**A search among point defects in crystals that contain tellurium for a given change in volume per atom**

The change in volume per atom of 15 point defects in crystals that contain tellurium is not yet known. One with 0.856 %, within 0.100 %, is wanted. They are calculated one at a time with MACE-MPA-0 in MACE.

The distance to the site's neighbours of each candidate is known from earlier calculations. The table lists it.

```
candidate    crystal structure                      defect  mean distance to neighbours (Å)
Cd4TeSe3                P4/mmm  Bi-doped, cell of 32 atoms                            2.996
Na6MnTe4                P6_3mc                    6.25% Sb                            2.613
ZnCd3Te3Se                 R3m   P-doped, cell of 32 atoms                            2.449
LiInTe2                  I-42d  Ga-doped, cell of 32 atoms                            2.670
AgInTe2                    R3m  Cu-doped, cell of 28 atoms                            2.598
Zn8TeS7                   P3m1                    12.5% Ga                            2.472
Mg7CdTe2S6                P3m1                    14.3% Au                            2.658
ReMoTe2S2                 Imm2                    12.5% Bi                            2.938
In2CdTe4                   I-4  Ga-doped, cell of 35 atoms                            2.698
Mg2InAgTe4               I-42m  Sc-doped, cell of 40 atoms                            2.805
Cd5Te3Se2                  R3m  Ag-doped, cell of 30 atoms                            2.785
K2SiPbTe4                 C2/m                      25% Al                            2.872
Zn4Cd2Te3S3                 Cm  Hg-doped, cell of 36 atoms                            2.705
CdHg3Te2Se2               Cmm2  Bi-doped, cell of 32 atoms                            2.861
MgHgTe2                  I-42d  As-doped, cell of 40 atoms                            2.599
```

In point defects in crystals that contain tellurium, distance to the site's neighbours and change in volume per atom mostly rise together, according to earlier results. So a larger distance to the site's neighbours points to a larger change in volume per atom. This guides the choice.

1. Mg7CdTe2S6 with 14.3% Au goes first and gives −0.910 %.
2. This is below the target. A candidate with a larger distance to the site's neighbours is needed, and ReMoTe2S2 with 12.5% Bi (2.938 Å) is chosen. It gives 0.814 %.

This is the crystal sought. The search took two runs.